Picking one of the films that contain indium by its electron affinity

The target is an electron affinity of 3.77 eV, with a tolerance of 0.03 eV. There are 8 films that contain indium to choose from. We calculate them one at a time, with PBEsol in the unnamed plane-wave code.

Earlier calculations give the band gap of each candidate. The table below lists these values.

| candidate | crystal structure | film | band gap (eV) |
|---|---|---|---|
| AlInCu2O4(10-10) | P-3m1 | 5.3 Å | 0.69 |
| Al3In2P5(100) | Imm2 | 4.0 Å | 1.98 |
| GaInAg2Se4(100) | I-4 | 6.0 Å | 0.57 |
| In2GeTe(110) | I-42d | 9.0 Å | 0.74 |
| AlGa4InAs6(010) | Cm | 12.2 Å | 0.80 |
| In5Sb2AsP2(010) | Cm | 6.5 Å | 0.33 |
| ScAlIn2N4(010) | – | 8 Å, N at the surface | 1.20 |
| Al2Ga3InSb6(010) | Cm | 19.7 Å | 0.48 |

We can use earlier results for films that contain indium. In these, a larger band gap usually comes with a smaller electron affinity. So the band gap helps us choose. We start with In5Sb2AsP2(010). The calculation gives 4.57 eV. This result is too high. So we pick a crystal with a larger band gap. We choose ScAlIn2N4(010), whose band gap is 1.20 eV. It gives 3.72 eV. The target is higher than this. We move to a crystal with a smaller band gap. That is AlGa4InAs6(010), at 0.80 eV. The result is 4.24 eV. After three runs, the search has not found the crystal it was looking for. The search rule and the results so far both point to a band gap between 0.80 eV and 1.20 eV. We checked the remaining candidates against this range. None of them falls inside it. For comparison, the closest result was 3.72 eV, for ScAlIn2N4(010).